Selection from crystals of space group P-3m1 that contain antimony by formation energy

The task is to find, among 11 crystals of space group P-3m1 that contain antimony, a crystal with a formation energy of -0.39 eV/atom, within 0.06 eV/atom. Candidates are calculated one at a time with PBEsol in the unnamed plane-wave code.

Previously calculated values of volume per atom are as follows.

```
candidate,volume per atom (Å³)
Y3Sb2S,25.7
TiCrSb2,20.2
Mn2ZnHgSb4,21.4
CuAgSb2,20.9
CaSn2Sb2,30.9
ZnNi2HgSb4,20.5
SrCd2Sb2,29.6
La3Sb2S,30.4
SrCu2Sb2,23.8
Sc3Sb2S,21.8
Ag2AuSb,19.2
```

As a guide, earlier data on crystals of space group P-3m1 that contain antimony show that the formation energy is mostly lower for those whose volume per atom is larger. The calculation for CuAgSb2, chosen first, gives a formation energy of 0.04 eV/atom. With the result too high, the search turns to a larger volume per atom. SrCu2Sb2, with 23.8 Å³, gives -0.30 eV/atom. A linear estimate based on the last two results points to a volume per atom of about 24.6 Å³, and Y3Sb2S, the nearest remaining candidate at 25.7 Å³, yields -1.49 eV/atom. Outcome of the screening: no match. Expected range of volume per atom, from the results and the search rule: 23.8 Å³ to 25.7 Å³. Untried candidates in that range: none. Closest computed value: -0.30 eV/atom, for SrCu2Sb2.